Locating a crystal with a set work function among films that contain silicon

Task: find which of 11 films that contain silicon has a work function of 4.4 eV, within 0.1 eV. The work function is calculated for one candidate at a time with PBEsol in VASP. For each candidate, the mean nearest-neighbour distance from earlier calculations is as follows.

| candidate | crystal structure | film | mean nearest-neighbour distance (Å) |
|---|---|---|---|
| MgAl2Si2(11-20) | P-3m1 | 6.1 Å | 2.546 |
| NiIrSi2(110) | Pmm2 | 6.7 Å | 2.325 |
| NbWSi(001) | – | 10 Å, Si at the surface | 2.611 |
| GdZnSi(11-20) | P-6m2 | 6.1 Å | 2.575 |
| WMoSi4(100) | C2/m | 8.1 Å | 2.547 |
| CoNiPt2Si4(110) | – | 9 Å, Co at the surface | 2.320 |
| NiPdSiGe(100) | Pmn2_1 | 10.0 Å | 2.334 |
| W2Si3Ge(010) | Amm2 | 4.6 Å | 2.552 |
| TiSiGe(100) | Fdd2 | 4.9 Å | 2.353 |
| Ni2Pt2SiGe(11-20) | P3m1 | 3.9 Å | 2.325 |
| W3Si4Ge2(001) | C2/m | 18.0 Å | 2.568 |

In earlier results for films that contain silicon, mean nearest-neighbour distances and work functions mostly moved in opposite directions: a larger mean nearest-neighbour distance, a smaller work function. This trend guides the selection here.

1. The first candidate is TiSiGe(100). Its work function comes out as 4.8 eV.
2. Above target. The next candidate, MgAl2Si2(11-20), has a larger mean nearest-neighbour distance of 2.546 Å and returns 4.7 eV.
3. Since the result is above target, GdZnSi(11-20) is chosen for its larger mean nearest-neighbour distance of 2.575 Å. It gives 4.0 eV.
4. A straight line through the last two results puts the target at a mean nearest-neighbour distance of about 2.558 Å. Of the remaining candidates, W2Si3Ge(010) (2.552 Å) is nearest. It gives 4.7 eV.
5. The last two results, joined by a straight line, point to a mean nearest-neighbour distance of roughly 2.562 Å. Next: W3Si4Ge2(001) (2.568 Å), result 4.2 eV.

Result of five runs: the target of 4.4 eV was not reached. According to the data collected and the rule used to choose candidates, the wanted crystal should have its mean nearest-neighbour distance between 2.552 Å and 2.568 Å. No untried candidate lies in that interval. The nearest value was 4.2 eV, for W3Si4Ge2(001).